**Biaxial strain in the (0001) plane and the band gap of Se (P3_121)**

The aim is to find the biaxial strain in the (0001) plane at which the band gap of Se (P3_121) reaches 0.318 eV, within 0.020 eV. This is determined by calculations with PBE+D3(BJ) in GPAW. The admissible settings for a run are limited to -2.25, -1.5, -0.75 and 0 %.

A first calculation at -1.5 % gives a value of 0.274 eV. The value lies below the target. To establish the direction, a second run is made at 0 %, with the result 0.422 eV. The straight line through the two most recent points crosses the target at about -1.05 %. A run at -0.75 %, the nearest available setting, gives 0.358 eV. No available setting met the tolerance. The target of 0.318 eV lies between the results for the neighbouring settings -1.5 % and -0.75 %, but neither falls within the tolerance. The closer of the two is -0.75 %, with 0.358 eV. Linear interpolation between the two results places the target at about -1.11 %.